A target elastic constant C44 among crystals of space group P3m1

Which of 11 crystals of space group P3m1 has an elastic constant C44 of 30.22 GPa, within 4.00 GPa? We calculate the elastic constant C44 for one candidate at a time, with PBEsol in VASP. Here is the mean nearest-neighbour distance of each candidate, as known from earlier calculations.

```
candidate	mean nearest-neighbour distance (Å)
MgZn2Cd3S6	2.410
Zr2NbCN2	2.246
Zn4SeS3	2.334
Ta3NbN2	2.155
AlInP2	2.412
Ge2SnTe3	2.912
CdGeN2	1.924
Al2GaAsN2	2.010
Mg4Se3S	2.518
Ca2SbI	3.079
Mg2HgS3	2.463
```

Earlier results for crystals of space group P3m1 show that those with a larger mean nearest-neighbour distance mostly have a lower elastic constant C44. We use this to guide the choice.

The search begins with Mg4Se3S, at an elastic constant C44 of 14.28 GPa. The result lies below the target. The next candidate needs a smaller mean nearest-neighbour distance. We take AlInP2 (2.412 Å) and get 30.24 GPa. This crystal meets the target. No further calculation is needed.